### A target longitudinal speed of sound among crystals of space group R-3m

Goal: among 12 crystals of space group R-3m, find one whose longitudinal speed of sound is 3.399 km/s within 0.200 km/s. Method: PET-MAD-S 1.6 calculations in UPET 0.3.1, one candidate after another. The table below lists the volume per atom for each candidate. These values come from earlier calculations.

```
candidate    volume per atom (Å³)
YGaN2                       11.93
RbLuF4                      16.31
Sr2AsBr                     33.03
Ti2GaC                      13.63
YInN2                       13.49
Y4GaN5                      13.59
K4ZnAs2                     36.22
YAlN2                       11.38
CuAgSn                      19.25
Y2Al5N7                     10.02
Sn2Pb3Se3S2                 27.62
WMo                         16.28
```

Earlier results for crystals of space group R-3m show that those with a larger volume per atom mostly have a lower longitudinal speed of sound. This rule guides the choice of the next candidate.

We start with Y2Al5N7, which gives 9.100 km/s.

The value exceeds the target, so a crystal with a larger volume per atom comes next. For K4ZnAs2, with 36.22 Å³, the result is 3.494 km/s.

No further crystals need to be checked, because this result is within the tolerance. This crystal is the one that was looked for.